**Setting the lattice parameter a of Cs2SiF6 (Fm-3m) by adjusting the pressure**

I search for the pressure at which the lattice parameter a of Cs2SiF6 (Fm-3m) comes to 8.366 Å, accepting a deviation of 0.040 Å. Each run is a PBEsol calculation in GPAW. The settings available to me are 0, 2.5, 5 and 10 GPa, and nothing in between.

My first calculation is at 0 GPa, and the result is 8.835 Å. With the value too high, I use the fact that pressure usually shortens the lattice parameters and pick 2.5 GPa next. This gives 8.556 Å. From the last two points, a straight line gives roughly 4.2 GPa. The closest setting I can use is 5 GPa, and it gives 8.371 Å. This satisfies the tolerance, so no further run is needed.